## Which of the crystals that contain antimony has the net spin moment per atom I am after

Goal: among 10 crystals that contain antimony, one with a net spin moment per atom of 1.0 μB, within 0.1 μB. I run WC in FLEUR MaX-R8.1 on the candidates one after the other. All geometries come from an earlier relaxation with PBE.

I collected the density of states near the Fermi level of the candidates from earlier calculations:

\begin{tabular}{lrr}
\hline
candidate & structure & DOS within 0.2 eV of the Fermi level (states/eV per atom) \\
\hline
Ni2WSb & Heusler & 1.32 \\
Nd2SbO2 & I4/mmm & 5.20 \\
VNi2Sb & Heusler & 1.08 \\
InCoAu2Sb & P3m1 & 1.07 \\
PrSbTe & P4/nmm & 4.48 \\
MnNiSb & half-Heusler & 0.26 \\
MnNi2Sb & Heusler & 0.59 \\
CrSb & NiAs type & 0.58 \\
MnCuSb & half-Heusler & 0.48 \\
MnPdSb & half-Heusler & 0.31 \\
\hline
\end{tabular}

Earlier results for crystals that contain antimony show that those with a higher density of states near the Fermi level mostly have a smaller net spin moment per atom. I use this to choose the next candidate. Starting with MnPdSb, I get a net spin moment per atom of 1.4 μB. Above target. Next candidate: Ni2WSb, density of states near the Fermi level 1.32 states/eV per atom, which is higher. It gives 0.0 μB. A straight line through the last two results puts the target at a density of states near the Fermi level of about 0.60 states/eV per atom. Among those left, MnNi2Sb comes nearest (0.59 states/eV per atom), and it gives 1.0 μB. MnNi2Sb comes out at 1.0 μB, which meets the target of 1.0 μB.